# Setting the density of Hg2SeS (P-4m2) by means of biaxial strain in the (100) plane

This section looks for the biaxial strain in the (100) plane that gives Hg2SeS (P-4m2) a density of 7.705 g/cm³, within 0.010 g/cm³. All runs use rSCAN in VASP. Calculations are available only at -3.6, -2.4, -1.2 and 0 %.

The search starts at -2.4 %. The result is 7.803 g/cm³. A result that is too high calls for a change of setting. The change is chosen because stretching a crystal usually lowers its density. 0 % is taken next. It yields 7.626 g/cm³.

By a straight line through the last two results, the target lies at about -1.1 %. Of the available settings, -1.2 % is nearest. It yields 7.712 g/cm³. This is within the tolerance. The search ends here.